Search over thickness of a film with (10-10) faces for a target minimum direct gap in MgTe (wurtzite)

For MgTe (wurtzite), we look for the thickness of a film with (10-10) faces that gives a minimum direct gap of 2.873 eV within 0.020 eV, using PBEsol calculations in VASP. The setup permits runs at 4, 7.9, 11.9 and 15.8 Å. No intermediate or further settings enter the calculation.

The first run, at 11.9 Å, gives 2.438 eV. The result falls short of the target. We test 4 Å to learn which way the value moves and get 2.867 eV. This is close enough to the target of 2.873 eV, and the protocol ends after two runs.